### Dependence of the volume per atom of Al2Ga2P3N (Cm) on the share of P replaced by As

For Al2Ga2P3N (Cm), the share of P replaced by As is varied until the calculated volume per atom equals 19.417 Å³ within 0.090 Å³. All runs use MACE-MPA-0 in MACE 0.3.16. Calculations are available only at the settings 0, 33.3, 66.7, 83.3 and 100 %.

The initial run is made at 100 % and gives 19.747 Å³. First run: extreme setting, value too high. Only the settings on one side remain, so 83.3 % comes next. Result: 19.451 Å³. This is close enough to the target of 19.417 Å³, and the search stops.